This search looks for the biaxial strain in the (001) plane that gives TiPtSn (half-Heusler) a density of 9.978 g/cm³, to within 0.030 g/cm³. Each run is an r2SCAN calculation in GPAW 26.7.0. Runs can be made at -3, -1.5, 0, +1.5 and +3 % only.

At 0 %, the first result is 10.131 g/cm³. So far the value was too high. The search moved to +3 % because stretching a crystal usually lowers its density. This run gave 9.838 g/cm³. The last two runs define a straight line. It meets the target at about +1.6 %. The next run is at +1.5 %, the nearest setting. The result is 9.987 g/cm³. The result lies within the tolerance. No further runs were needed.

The runs are collected in the table below. They are listed in the order in which they were carried out.

| strain (%) | density (g/cm³) |
|---|---|
| 0 | 10.131 |
| 3 | 9.838 |
| 1.5 | 9.987 |